We want to find the strain along [010] under uniaxial stress that brings the maximum zone-centre phonon frequency without LO shift of Ba2LaNbO6 (C2/m) to 749.58 cm⁻¹, give or take 0.40 cm⁻¹, using PBEsol in the unnamed plane-wave code. Runs can be done at -1, 0, +1 and +2 %, but not at any setting in between or beyond.

The search begins at 0 %, with a result of 752.25 cm⁻¹. The value is above the target, but one run alone cannot tell us which way to move. A second run at +2 % gives 746.71 cm⁻¹. From a straight line through the two latest results, the target should be reached at about +1.0 %. Running at +1 %, the nearest option, gives 749.39 cm⁻¹. This result is close enough, so no further runs are needed.